This search goes through 12 crystals that contain lithium to find one with a volume per atom of 8.46 Å³ within 0.50 Å³. Candidates are calculated one by one using SevenNet-l3i5 in SevenNet 0.13.0. For every candidate, the mean atomic mass is known beforehand and listed here.

```
candidate,mean atomic mass (u)
NaLiMn2S4 (Pmm2),33.5
LiDy4Cd2Fe (R-3m),117.2
LiO (rock salt),11.5
Li16Sb2N8O (R-3),17.9
Li4TiS3O (Cmc2_1),20.9
Li2V3MnO8 (R3m),25.0
NaLiS (half-Heusler),20.7
Na2LiN3O6 (Imm2),15.9
LiBTe2 (P3m1),68.2
Li3Sb (Fm-3m),35.6
Li9BiSb2 (Immm),42.9
Na3LiO2 (R-3m),18.0
```

We can use a trend from earlier results here. For crystals that contain lithium, those with a higher mean atomic mass mostly also have a larger volume per atom.

First we calculate LiBTe2 and get 22.98 Å³. That is too high, so we move to a crystal with a lower mean atomic mass: LiO, at 11.5 u. It gives 8.36 Å³. This crystal meets the target of 8.46 Å³ within the tolerance, so we stop after two runs.